## Searching films that contain arsenic for a target work function

We seek, among 11 films that contain arsenic, a crystal whose work function equals 3.4 eV to within 0.1 eV, calculating the work function of each candidate in turn with the unnamed plane-wave code using r2SCAN.

As a starting point, the mean nearest-neighbour distance of every candidate is available from earlier calculations, and these values are given in the following table.

```
candidate         crystal structure                    film  mean nearest-neighbour distance (Å)
PtSbAs(001)                   P2_13                  15.6 Å                               2.5325
Ba4Sr8As6O3(100)                  –  7 Å, Ba at the surface                               2.7494
InBiSbAs(11-20)                 R3m                   6.2 Å                               2.8132
TaAsP(010)                     C2/m                   6.7 Å                               2.4244
Al3GaIn2As6(100)               C2/m                  20.4 Å                               2.6161
GaCoCuAs(010)                Pmn2_1                  17.3 Å                               2.3474
LaAs(110)                 rock salt                  19.7 Å                               3.0331
Ni2SbAs(11-20)                P-6m2                   7.5 Å                               2.3939
Y4ScAs5(001)                   I4/m                   8.5 Å                               2.8104
AuSnAs(100)                      C2                  10.0 Å                               2.5467
ScPd7As2(100)                I4/mmm                   8.0 Å                               2.5302
```

Earlier results for films that contain arsenic point to a common trend: where the mean nearest-neighbour distance is larger, the work function is mostly smaller. This relation guided the choice of candidates. Y4ScAs5(001) is taken as the first candidate and yields 3.8 eV. Because the last value is too high, InBiSbAs(11-20) is chosen next for its larger mean nearest-neighbour distance of 2.8132 Å, yielding 4.2 eV. Against expectation, InBiSbAs(11-20) takes the search further from the target, showing that the mean nearest-neighbour distance does not account for everything. Because the last value is too high, LaAs(110) is chosen next for its larger mean nearest-neighbour distance of 3.0331 Å, yielding 3.4 eV. The crystal thus satisfies the requirement, and the search concluded after three runs.